Screening crystals of space group R3m by band gap

Among 12 crystals of space group R3m, one with a band gap of 0.98 eV is sought, within 0.09 eV. The candidates are calculated one by one with PBEsol in CP2K 2026.2. Geometries were taken from an r2SCAN relaxation done beforehand. For every candidate, the mean atomic mass is already available. The list follows.

```
candidate  mean atomic mass (u)
AlGa2InP4                    51
Al2In3N5                     47
Sc3In2N5                     43
Al5B2As7                     49
Al2In3P5                     55
Al2In3As5                    77
RbKNb2O6                     41
NaAsBrN                      48
ZrMoSiC                      57
Ga2O3                        37
NaAsNF                       33
LaAlO3                       43
```

Among crystals of space group R3m, a higher mean atomic mass usually goes with a smaller band gap. The search uses this to pick the next candidate.

Candidate one is ZrMoSiC. Its calculated band gap is 0.00 eV. The result is below the target. The next candidate should have a lower mean atomic mass. That is NaAsBrN, at 48 u, which gives 0.92 eV. The result is within the tolerance of the target. This crystal is the answer, found after two runs.